Question: at which strain along [1-100] under uniaxial stress does the volume per atom of MnNiGe (P6_3/mmc) reach 13.132 Å³, within 0.010 Å³? I answer it with MACE-MPA-0 calculations in MACE 0.3.16. The settings available to me are -3, -1.5, 0, +1.5 and +3 %, and no others.

At 0 % the first run gives 12.991 Å³. The last result is too low, and stretching a crystal usually gives it more volume. I therefore chose +3 % as the next setting. Result: 13.133 Å³. Done: +3 % gives 13.133 Å³, close enough to 13.132 Å³. Total: two runs. From interpolation between the runs, 13.132 Å³ itself would fall at about +2.98 %.